### Finding the share of Mo replaced by Au at which Mo (bcc) reaches a target lattice parameter c

We look for the share of Mo replaced by Au that brings the lattice parameter c of Mo (bcc) to 2.811 Å (tolerance 0.004 Å), using EAM in LAMMPS. Runs are possible only at 0, 33.3, 50, 83.3 and 100 %.

The first try uses 100 % and yields 2.820 Å.

The opening run takes an extreme setting. Its value comes out too high, so only the settings on one side stay in play. Next is 83.3 %, which gives 2.809 Å.

The value falls within the tolerance. No further run is needed.